The objective was an elastic constant C13 of 29.0 GPa, within 1.0 GPa, from one of 10 crystals that contain arsenic. Candidates were calculated one after another in GPAW 26.7.0 with PBEsol. From earlier calculations, the mean nearest-neighbour distance was available for every candidate:

| candidate | mean nearest-neighbour distance (Å) |
|---|---|
| CdSiAs2 (I-42d) | 2.43 |
| Ag2PbAsI (P3m1) | 2.72 |
| Ga2SbAs (P-4m2) | 2.53 |
| CaCd2As2 (P-3m1) | 2.76 |
| Be2SiGeAs4 (I-4) | 2.28 |
| Ga2AsP (P-4m2) | 2.41 |
| MgSnAs2 (I-42d) | 2.61 |
| BeCdSi2As4 (I-4) | 2.35 |
| K4HgAs2 (R-3m) | 2.97 |
| WSiAs (P4/nmm) | 2.56 |

Previous results for crystals that contain arsenic had shown that a larger mean nearest-neighbour distance was mostly accompanied by a lower elastic constant C13, and the next pick was based on this.

1. The initial candidate, Ga2AsP, yielded an elastic constant C13 of 57.2 GPa.
2. To bring the value down, a larger mean nearest-neighbour distance was needed. WSiAs, at 2.56 Å, was calculated and returned 138.4 GPa.
3. The result for WSiAs moved away from the target, contrary to the rule of thumb, so the mean nearest-neighbour distance was not all that counted. The search continued. Since the value exceeded the target, K4HgAs2 was chosen for its larger mean nearest-neighbour distance of 2.97 Å. The result was 7.9 GPa.
4. Too low. The next candidate, Ag2PbAsI, had a smaller mean nearest-neighbour distance (2.72 Å) and gave 29.6 GPa.

This crystal matched the requirement, and the search ended after four runs.